Runs with PET-OMAD-S in UPET search for the biaxial strain in the (001) plane that brings the volume per atom of Sc2Ga3InN6 (Pm) to 10.616 Å³, within 0.030 Å³. The available settings are -1, 0, +1 and +2 %, and nothing in between can be run.

Run one: 0 %, giving 10.559 Å³. So far the result is too low, and stretching a crystal usually gives it more volume. That points to +2 %, which gives 10.880 Å³.

Between 0 % and +2 % the value crosses the target. A run at +1 %, which lies between, gives 10.719 Å³. Between 0 % and +1 %, two neighbouring settings, the result passes 10.616 Å³. Neither is close enough. 0 % is nearest, with 10.559 Å³. By a straight line, the target would be reached at about +0.4 %.

Below, each run from the text above appears in sequence.

| strain (%) | volume per atom (Å³) |
|---|---|
| 0 | 10.559 |
| 2 | 10.880 |
| 1 | 10.719 |